# Selecting from crystals of space group Cc a crystal with a wanted volume per atom

Problem: 12 crystals of space group Cc are candidates for a volume per atom of 21.107 Å³, within 0.500 Å³. We calculate them one by one with PBEsol in VASP. The candidates, with their known mean atomic mass:

```
candidate   mean atomic mass (u)
GaAl3N4                    25.84
Al3GaP4                    34.32
AlGaInAs3                  72.72
AlGaS3                     38.58
Cd4GeS6                    64.97
LaScBe2O5                  31.32
GeO2                       34.88
SiGeSb2O                   72.05
ScAlGaN3                   30.61
Zn3GaBN4                   36.97
BiSbTe3                   142.71
Si3GeSn2N8                 36.17
```

For crystals of space group Cc, earlier results show that those with a higher mean atomic mass mostly have a larger volume per atom, so the choice follows mean atomic mass.

The search begins with AlGaInAs3, giving 24.447 Å³. The result is above the target, so we move to a lower mean atomic mass and take Cd4GeS6, at 64.97 u. Result: 23.113 Å³. Since the value is too high, Zn3GaBN4 follows, its mean atomic mass being lower at 36.97 u. It yields 12.396 Å³. Since the value is too low, AlGaS3 follows, its mean atomic mass being higher at 38.58 u. It yields 21.263 Å³. This is the one looked for. It agrees with 21.107 Å³ within the tolerance.